To find the biaxial strain in the (10-10) plane that brings the in-plane stress of Cd (hcp) to 0.547 GPa (within 0.100 GPa), a series of PET-OMAD-S calculations was run in UPET. Only the following settings can be checked: -1.5, -0.75, +0.75 and +1.5 %.

The first run, at −0.75 %, gives −0.484 GPa. At this stage the value is too low. Given that more stretching needs more tensile stress, +0.75 % is the setting to try. It returns 0.504 GPa. Since this is within tolerance, the search ends after two runs.